Among 16 crystals of two elements, we looked for a crystal whose density came to 4.7 g/cm³, to within 0.5 g/cm³, running PBEsol in VASP for one candidate at a time. The mean atomic mass of every candidate was already known and was listed as follows.

| candidate | mean atomic mass (u) |
|---|---|
| NbW3 (P4/mmm) | 161.11 |
| CoRu7 (Im-3m) | 95.80 |
| CsF (zinc blende) | 75.95 |
| AgSn (I4_1/amd) | 113.29 |
| ZrSi (Cmmm) | 59.65 |
| Pt2Si (P-62m) | 139.41 |
| Ni2B (antifluorite) | 42.73 |
| NiAu3 (P6_3/mmc) | 162.40 |
| PtRu2 (P6_3/mmc) | 132.41 |
| Ga3Au (P6_3/mmc) | 101.53 |
| KF (rock salt) | 29.05 |
| Nb2C (CdI2 type) | 65.94 |
| W2C (Pbcn) | 126.56 |
| IrO2 (rutile) | 74.74 |
| CoCu (NiAs type) | 61.24 |
| WN (rock salt) | 98.92 |

The choice was guided by earlier results for crystals of two elements, where those with a higher mean atomic mass mostly also had a higher density.

We picked IrO2 to start with, and it came out at 11.7 g/cm³.

Since the result was above the target, we moved to a lower mean atomic mass and took Ni2B (42.73 u), which gave 7.7 g/cm³.

That was too high, so the next crystal had a lower mean atomic mass. It was KF, with 29.05 u, and it gave 2.6 g/cm³.

The search came up empty. What we had computed, together with the rule behind the search, put the wanted mean atomic mass between 29.05 u and 42.73 u. When we went through the candidates not yet tried, none of them had a mean atomic mass in that interval. Our closest result was 2.6 g/cm³, for KF.